# Screening crystals that contain boron for a target longitudinal speed of sound

The task was to identify which of 8 crystals that contain boron has a longitudinal speed of sound of 6.767 km/s within 0.100 km/s. The longitudinal speed of sound was computed successively for individual candidates with PBEsol in VASP.

The volume per atom of each candidate, known from earlier calculations, is listed in the following table.

| candidate | volume per atom (Å³) |
|---|---|
| BPSO3 (P1) | 12.8 |
| LuCo3B2 (P6/mmm) | 10.3 |
| Hf3NbB8 (P6/mmm) | 9.6 |
| Sc2TiB6 (R-3m) | 9.3 |
| TiNbB (P3m1) | 14.0 |
| GaBN2 (P-4m2) | 8.4 |
| InBSbN (R3m) | 17.1 |
| Al2InB3N6 (P31m) | 8.9 |

The choice of candidates was guided by earlier results for crystals that contain boron, in which a larger volume per atom mostly goes with a lower longitudinal speed of sound.

The calculation for InBSbN, taken first, gives 5.002 km/s. As the result falls short of the target, we turned to a crystal with a smaller volume per atom, namely TiNbB (14.0 Å³), which yields 6.260 km/s. A straight line through the two most recent results meets the target at a volume per atom near 12.8 Å³. The nearest remaining candidate, BPSO3 with 12.8 Å³, gives 6.791 km/s. As this value matches the target within the tolerance, the search ends with this crystal, after three runs in total.